Matching a target maximum atomic spin moment within crystals of space group P2/m

Target: a maximum atomic spin moment of 2.59 μB, within 0.10 μB. Candidates: 10 crystals of space group P2/m. I calculate them one by one with LDA, in SIESTA.

The mean nearest-neighbour distance of every candidate is already known from earlier calculations. I list them here.

```
candidate   mean nearest-neighbour distance (Å)
Fe2NiIr                                   2.497
VPtS4                                     2.358
FeCo2Ni                                   2.430
NbCrTe4                                   2.693
MnGaSe2Cl                                 2.508
Co4NiCu2Ru                                2.446
MnGaSe2Br                                 2.522
VPt3Se8                                   2.511
FePdTe2Se2                                2.460
CoNi2Cu                                   2.409
```

Among crystals of space group P2/m, a larger mean nearest-neighbour distance has mostly gone with a larger maximum atomic spin moment in earlier results. This guides my choice. I start with CoNi2Cu. Its maximum atomic spin moment comes out at 1.46 μB. Too low a result was obtained, and the next candidate, VPt3Se8, was picked for its larger mean nearest-neighbour distance of 2.511 Å. Its result is 1.51 μB. Below target. The next choice is MnGaSe2Br, with a larger mean nearest-neighbour distance of 2.522 Å, giving 4.20 μB. The search did not find the crystal. I expect its mean nearest-neighbour distance to be between 2.511 Å and 2.522 Å, given the results so far and the rule that guided the search. No untried candidate lies in that window. The nearest was VPt3Se8, at 1.51 μB.